This section searches 16 crystals of space group P4/mmm for a mean nearest-neighbour distance of 2.6046 Å, with a tolerance of 0.0300 Å. The mean nearest-neighbour distance of each candidate is computed in turn with VASP at the PBEsol level.

Each candidate is listed below with its known mean atomic mass.

```
candidate,mean atomic mass (u)
CsLiPb2Br6,103.37
La2NiSiO6,46.06
ZrZn4Sb2P2,73.13
Sr2SnPbO6,59.71
NaTi2SbC,50.50
Fe6PtGe,75.35
SrZrSnPbO6,60.07
Al5Ni4Pt,56.48
ZrMoC2,52.80
BaNb2PbO6,62.63
TiNbCo2,64.66
La2MgTiO6,44.60
LaGa5Pt,97.52
Mg2CdSnO4,42.97
BaSnPb2O6,76.64
Ca6SbPN2,42.12
```

The choice was guided by earlier results for crystals of space group P4/mmm, in which a higher mean atomic mass mostly comes with a larger mean nearest-neighbour distance.

The search begins with Mg2CdSnO4, which gives 2.2416 Å. Too low a value calls for a higher mean atomic mass. The next candidate, TiNbCo2 with 64.66 u, gives 2.5906 Å. This crystal is therefore the one that was looked for.